Tuning the net spin moment per atom of InCoCuAg (P3m1) by share of In replaced by Pd

The question is at which share of In replaced by Pd the net spin moment per atom of InCoCuAg (P3m1) comes to 0.403 μB to within 0.006 μB. It is answered by calculations with PBEsol in GPAW 26.7.0. Only the settings 0, 33.3, 66.7 and 100 % are available for the calculations.

The first run is made at 100 % and gives 0.504 μB.
The first run used an end setting of the range and its result was too high, so only settings on one side remain. The next is 33.3 %, which gives 0.390 μB.
Between 33.3 % and 100 % the result passes the target. The intermediate setting 66.7 % gives 0.406 μB.
With this result inside the tolerance, the search is concluded.